## A computational search of crystals of four elements for a specified maximum zone-centre phonon frequency without LO shift

We search 13 crystals of four elements for one with a maximum zone-centre phonon frequency without LO shift of 398.4 cm⁻¹ to within 20.0 cm⁻¹, computing each candidate in turn with PET-OMat-S in UPET. Earlier calculations give the volume per atom of each candidate:

| candidate | structure | volume per atom (Å³) |
|---|---|---|
| RbVCuN2 | P-4m2 | 16.408 |
| ScCd2AsO6 | P4/mmm | 12.077 |
| CoNiMoSi6 | Imm2 | 14.020 |
| Al2Ga2PN3 | P3m1 | 13.086 |
| CsFeNiAs2 | I-4m2 | 22.362 |
| K3VBi2O9 | P4/mmm | 14.517 |
| ZrHf2NiSi4 | Pm | 16.298 |
| Hf3TiNb2N6 | P-3m1 | 11.150 |
| ZnFeCuMo | P4mm | 13.346 |
| Sr2MnFeO6 | Fm-3m | 11.911 |
| MgGa2AgGe2 | P3m1 | 19.748 |
| ZrInFeAu | P4mm | 18.653 |
| ZrTaNb4N6 | C2/m | 11.209 |

Among crystals of four elements, previous calculations indicate that those with a larger volume per atom tend to have a lower maximum zone-centre phonon frequency without LO shift. The search uses this trend.

Starting with MgGa2AgGe2, we obtain a maximum zone-centre phonon frequency without LO shift of 190.8 cm⁻¹.

To raise the result, the search moves to a smaller volume per atom with ZrHf2NiSi4 (16.298 Å³), which gives 407.1 cm⁻¹.

No further candidates need to be examined, since this crystal meets the tolerance.